### Candidate search for a specified defect formation energy among point defects in crystals that contain yttrium

Among 12 point defects in crystals that contain yttrium, a crystal with a defect formation energy of 16.437 eV, within 0.500 eV, was sought. Candidates were calculated one after another using MACE-MPA-0+D3(BJ) in MACE 0.3.16.

Earlier calculations had already given outward shift of the neighbours for every candidate. These values are listed below.

```
candidate  crystal structure                                             defect  mean outward shift of neighbours (Å)
LaYO3                   P3m1          O vacancy (3-fold site), cell of 29 atoms                                   0.1
YScAlInN4               P2/m                Sc-on-Al antisite, cell of 32 atoms                                   0.1
YScAlN3                 P3m1                       Al vacancy, cell of 23 atoms                                   0.1
YScNb2O8                  P2         Nb vacancy (4-fold site), cell of 23 atoms                                   0.4
YN                  P6_3/mmc                        Y vacancy, cell of 47 atoms                                   0.3
Y2Sc3AlN6               C2/m         Sc vacancy (site 2 of 2), cell of 35 atoms                                   0.1
YAl2GaN4                P3m1         N vacancy (next to 1 Al), cell of 31 atoms                                   0.0
YSc2AlO6                  Cm  Al-on-Sc antisite (site 2 of 2), cell of 30 atoms                                  −0.1
YNbO4                   P2_1                       Nb vacancy, cell of 23 atoms                                   0.3
YAl3O6                    R3         Al vacancy (site 2 of 3), cell of 39 atoms                                   0.2
Y2SiGeO7                  Cm                        Y vacancy, cell of 32 atoms                                   0.4
Y2O3                    R-3c                        Y vacancy, cell of 29 atoms                                   0.3
```

The choice was guided by earlier results for point defects in crystals that contain yttrium: in most of them, a larger outward shift of the neighbours came with a higher defect formation energy.

Starting with the Sc vacancy in Y2Sc3AlN6, the result was 8.138 eV. To bring the value up toward the target, the Nb vacancy in YNbO4 was taken next for its larger outward shift of the neighbours of 0.3 Å. The result was 12.912 eV. The result was below the target, so the next candidate had a larger outward shift of the neighbours. This was the Nb vacancy in YScNb2O8 (0.4 Å), which gave 16.334 eV. Its result lay close enough to the target of 16.437 eV, so this was the crystal that was looked for.